In this exercise I search 10 crystals that contain selenium for a band gap of 1.85 eV, within 0.10 eV, calculating one candidate at a time with HSE06 in VASP 6.6.1. The crystal structures come from an earlier relaxation with r2SCAN. The mean atomic mass of each candidate is already known and listed below.

| candidate | structure | mean atomic mass (u) |
|---|---|---|
| Zn2CdHg3Se6 | P3m1 | 109.90 |
| PdPt3Te5Se3 | R3 | 130.55 |
| CdAg2SnSe4 | Ama2 | 95.34 |
| Mg3SeS2 | Cmcm | 36.00 |
| Hg2SeS | Pmmn | 128.05 |
| InAg2BSe4 | I-4 | 82.16 |
| HfTiSe4 | P2_1 | 90.37 |
| SnSeS | I2_12_12_1 | 76.58 |
| BeCd2Se3 | P3m1 | 78.46 |
| CdSe | P4_2/mnm | 95.69 |

Earlier results for crystals that contain selenium show that those with a higher mean atomic mass mostly have a smaller band gap. I use this to choose the next candidate. I start with CdAg2SnSe4. The calculation gives 0.00 eV. This is too low, so I take a crystal with a lower mean atomic mass next: SnSeS, whose mean atomic mass is 76.58 u. It gives 2.58 eV. The last two results, joined by a straight line, point to a mean atomic mass of about 81.89 u. I pick InAg2BSe4, the nearest remaining candidate with 82.16 u, which gives 1.53 eV. Too low. The next candidate should have a lower mean atomic mass, so I pick BeCd2Se3 (78.46 u), which gives 1.88 eV. So this crystal is the one I wanted, and I stop here.